## Finding the right biaxial strain in the (0001) plane for a chosen Fermi velocity in PtSe2 (CdI2 type)

For PtSe2 (CdI2 type), the aim is a Fermi velocity of 4.77 ×10⁵ m/s, within 0.01 ×10⁵ m/s. The question is what biaxial strain in the (0001) plane gets there, and PBE+D3(BJ) calculations in VASP answer it. Not every setting is open to calculation. Runs can be carried out at 0, +0.8, +1.6 and +2.4 % only.

The first run, at +0.8 %, gives 4.80 ×10⁵ m/s. This lies above the target. A second run at +2.4 % is needed to find the direction, and it gives 4.83 ×10⁵ m/s. Moving that way only made things worse. On the other side, at 0 %, the value is 4.75 ×10⁵ m/s. Neither 0 % nor +0.8 % lands within the tolerance, although these neighbouring settings give results on either side of 4.77 ×10⁵ m/s. The nearer one is 0 %, with 4.75 ×10⁵ m/s. Interpolating in a straight line, the target would be reached at about +0.32 %.